Finding a crystal with a given ionisation energy among films that contain zinc

The question here is which of 10 films that contain zinc has an ionisation energy of 6.36 eV, within 0.07 eV. The ionisation energy is calculated with PBE+D3 in SIESTA, one candidate at a time. The structures used here are not relaxed with the same method. They were relaxed earlier with PBEsol. We already have the band gap of every candidate from earlier calculations. These values are:

```
candidate          crystal structure   film  band gap (eV)
Li2ZnGeO4(010)                  C2/m  4.4 Å            1.6
MgZnO2(110)                   P4/mmm  6.4 Å            1.5
MgZn3SeS3(010)                    Cm  3.9 Å            3.6
MgZn2Cd2Te5(010)                Imm2  4.5 Å            2.4
MgZn3HgS5(11-20)                 R3m  7.8 Å            2.3
ZnCd3Se2S2(11-20)                R3m  6.2 Å            2.0
Zn5Te4Se(100)                   Imm2  4.2 Å            2.9
ZnCdNCl(11-20)                   R3m  6.9 Å            1.2
ZnHgTeSe(11-20)                 P3m1  6.5 Å            1.7
ZnSnO3(0001)                     R-3  9.4 Å            2.3
```

We rely on a trend seen in earlier results for films that contain zinc. Those with a larger band gap mostly have a higher ionisation energy.

The search begins with MgZnO2(110), and the result is 4.44 eV. Too low. Moving to a larger band gap, the search takes MgZn3SeS3(010), at 3.6 eV, which returns 6.37 eV. So this is the crystal that was looked for, and no further candidates need to be checked.